## The biaxial strain in the (100) plane at which LiLa2RuO6 (P2_1/c) attains a chosen density

For LiLa2RuO6 (P2_1/c), we searched for the biaxial strain in the (100) plane that brings the density to 6.232 g/cm³, allowing a deviation of 0.010 g/cm³, using PET-OMat-S as implemented in UPET. Runs are available at -1.5, -0.75, 0, +0.75 and +1.5 % and at no other settings.

Beginning at 0 %, we find 6.346 g/cm³.

The value so far is too high. Since stretching a crystal usually lowers its density, the next run moved to +0.75 %, which gave 6.287 g/cm³.

Following a straight line through the two most recent runs, we expect the target around +1.45 %. At +1.5 %, the nearest available setting, we obtain 6.226 g/cm³.

This is close enough to 6.232 g/cm³ to satisfy the tolerance, and the search stops at this point.